### Matching the volume per atom of TiGe2 (Fddd) to a target by changing the biaxial strain in the (001) plane

At which biaxial strain in the (001) plane does the volume per atom of TiGe2 (Fddd) reach 15.6 Å³, within 0.1 Å³? We answer this with PET-OMat-S calculations in UPET 0.3.1. Calculations can be done at -2.25, -1.5, -0.75 and 0 % only.

We start at 0 %. The result is 16.2 Å³. The current result is too high. It is known that stretching a crystal usually gives it more volume. This points to -0.75 %, which gives 16.0 Å³. Drawing a straight line through the last two results gives about -2.25 %. At -2.25 %, the nearest setting, the result is 15.6 Å³. This lies within the tolerance. The search stops here, after three runs.